Selecting among crystals of space group Cm by band gap

Among 16 crystals of space group Cm, one is sought whose band gap is 2.018 eV, within 0.200 eV. Each candidate is calculated in turn, using LDA in ABINIT 10.8.3. The geometry of each crystal was relaxed beforehand, using PBEsol.

The table below lists the mean atomic mass of each candidate. These values are already known.

| candidate | mean atomic mass (u) |
|---|---|
| NbAsP | 66.3 |
| Nb2AsP3 | 58.9 |
| Y2Tl2Te3S | 125.2 |
| TaNbO5 | 50.6 |
| Nb2As3P | 73.6 |
| Sc2SiGeO7 | 27.5 |
| AlGaB2N4 | 21.8 |
| Rb3TaNb2O9 | 51.1 |
| AgSnSb3 | 118.4 |
| In3AgSn | 114.2 |
| Sc2HfSiO7 | 37.1 |
| TaVO5 | 44.6 |
| In6PN5 | 65.8 |
| Li3TaNb2O9 | 35.4 |
| Ga6PN5 | 43.3 |
| Al3GaP4 | 34.3 |

The choice is guided by earlier results. For crystals of space group Cm, those with a higher mean atomic mass mostly show a smaller band gap.

1. Sc2SiGeO7 is the first candidate. Its band gap is 4.417 eV.
2. This is too high. So the next candidate should have a higher mean atomic mass. It is Nb2As3P, with a mean atomic mass of 73.6 u. It gives 0.000 eV.
3. A linear estimate from the last two results places the target near a mean atomic mass of 52.5 u. The closest remaining candidate is Rb3TaNb2O9 (51.1 u). It gives 2.213 eV.

So this crystal meets the target of 2.018 eV. The search stops.